The target is a density of 5.184 g/cm³ for TiAlGa (I4_1md), within 0.005 g/cm³. We calculate with PBEsol in VASP to locate the strain along [001] under uniaxial stress that gives it. Runs are available at 0, +1, +2 and +3 % and at no other setting.

The search begins at 0 %, which gives 5.244 g/cm³. The value so far is too high. Since stretching a crystal usually lowers its density, the search moves to +1 %, which gives 5.214 g/cm³. From the last two runs, a linear estimate puts the target at about +2.0 %. The run at +2 %, the nearest available setting, returns 5.183 g/cm³. This falls inside the tolerance, and no further run is needed.

The table below lists every run described above, in the order we carry them out.

\begin{tabular}{lr}
\hline
strain (\%) & density (g/cm³) \\
\hline
0 & 5.244 \\
1 & 5.214 \\
2 & 5.183 \\
\hline
\end{tabular}